Biaxial strain in its plane as a route to a target band gap in W3Se2S4 (single layer)

For W3Se2S4 (single layer), the aim is a band gap of 1.610 eV, within 0.030 eV, and the biaxial strain in its plane needed for it is sought through calculations with GFN1-xTB in tblite 0.8.0. Runs could be performed at -1.2, 0, +1.2 and +2.4 % and at no other settings.

A first calculation at 0 % gives 2.131 eV. Since the value is too high and a single run gives no direction, a second one follows at +2.4 %, yielding 1.620 eV. That result is within the tolerance, and no further runs were needed.